At which pressure does the maximum zone-centre phonon frequency without LO shift of Co3Pt (Cu3Au type) come to 221 cm⁻¹, within a tolerance of 3 cm⁻¹? This is established through calculations with SevenNet-l3i5 using SevenNet 0.13.0. For this purpose, computations are limited to the values 0, 5, 10, 15 and 20 GPa.

The search begins at 20 GPa, where the result is 271 cm⁻¹.

Because the initial run employed an extreme setting and its result exceeded the target, the search can continue in one direction only. The setting 10 GPa is taken next and yields 246 cm⁻¹.

The last two runs, joined by a straight line, indicate the target at roughly 0.0 GPa. The closest setting that can be used is 0 GPa, where the result is 220 cm⁻¹.

The target is thereby reached within the tolerance, and the search closes after three runs.